## GaInAs2 (P-4m2): finding the share of As replaced by N that gives the wanted lattice parameter a

At what share of As replaced by N does the lattice parameter a of GaInAs2 (P-4m2) reach 3.9627 Å, within 0.0400 Å? We answer this with PBEsol calculations in VASP. Pick from 0, 25, 50, 75 and 100 %. Those are the only settings we can run.

Our first setting is 50 %. It gives 3.7540 Å. We are below the target, but one run gives no direction. The second run, at 100 %, gives 3.3365 Å. A straight line through the last two points meets the target at roughly 25 %. So we try 25 % next. The result is 3.9538 Å. This is close enough to the target of 3.9627 Å, and we stop after three runs.